Calculations with PBEsol, performed in ABINIT 10.8.3 for one candidate at a time, are used to find which of 10 crystals of two elements has a band gap of 1.0 eV to within 0.1 eV. The calculations were performed on structures that had been relaxed with r2SCAN beforehand.

The following table gives the known mean atomic mass for every candidate.

```
candidate             mean atomic mass (u)
Ba2Si (antifluorite)                100.92
BaO2 (I4/mmm)                        56.44
TaMo (Cmmm)                         138.45
SrO2 (I4/mmm)                        39.87
Ti3Pt (Pm-3n)                        84.67
CdS (wurtzite)                       72.23
NbMo (Cmmm)                          94.43
Nb3Sn (Cu3Au type)                   99.36
CdTe (wurtzite)                     120.00
CdSe (wurtzite)                      95.69
```

Earlier results for crystals of two elements show that those with a higher mean atomic mass mostly have a smaller band gap. This guides the choice of candidates. The search begins with Ti3Pt, which gives 0.0 eV. Since the result is too low, the search moves to a lower mean atomic mass. The candidate BaO2, whose mean atomic mass is 56.44 u, gives 2.1 eV. A linear estimate from the two latest results gives a mean atomic mass of approximately 71.23 u. Of the candidates not yet calculated, CdS lies nearest at 72.23 u, and it yields 1.0 eV. This crystal therefore meets the target of 1.0 eV, and the search concludes after three runs.